Calculations with HSE06 in the unnamed plane-wave code are used to find the strain along [0001] under uniaxial stress at which the uniaxial stress of YCuO2 (P6_3/mmc) comes to 3.5 GPa, within 0.4 GPa. For this question the available settings are -1.6, -0.8, +0.8 and +1.6 %. No other values can be computed.

The result of the first run, at −0.8 %, is −1.8 GPa.
It is known that more stretching needs more tensile stress. As the value obtained so far is too low, the search moves to +1.6 %, and the result there is 3.6 GPa.
The result lies within the tolerance, and the search stops here.